Which of 10 crystals that contain gallium has a volume per atom of 14.097 Å³, within 0.700 Å³? We calculate the volume per atom one candidate at a time with LDA in GPAW. Here are the candidates with their known mean atomic masses:

```
candidate  structure  mean atomic mass (u)
Mn3GaC         Pm-3m                  49.3
Ga2CdTe4         I-4                 108.9
Nb2GaC      P6_3/mmc                  66.9
AlGa3Sb4       P-43m                  90.4
Al2GaP3         Imm2                  36.1
Sc2GaInO6      P-3m1                  37.0
AlGa3Sb4       P-4m2                  90.4
GaPO4            I-4                  27.4
GaAl3N4         P3m1                  25.8
GaP         wurtzite                  50.3
```

Earlier results for crystals that contain gallium point to a trend. A higher mean atomic mass mostly comes with a larger volume per atom, so we pick candidates accordingly.

Candidate one: Sc2GaInO6. Result: 11.733 Å³.

Because the result is too low, Mn3GaC is calculated next. Its mean atomic mass of 49.3 u is higher, and it yields 10.364 Å³.

Mn3GaC does not follow the rule of thumb: its result lies further from the target. Other things besides the mean atomic mass matter, and the search continues. Because the result is too low, Nb2GaC is calculated next. Its mean atomic mass of 66.9 u is higher, and it yields 13.813 Å³.

The value is within the tolerance, so the search ends with this crystal after three runs.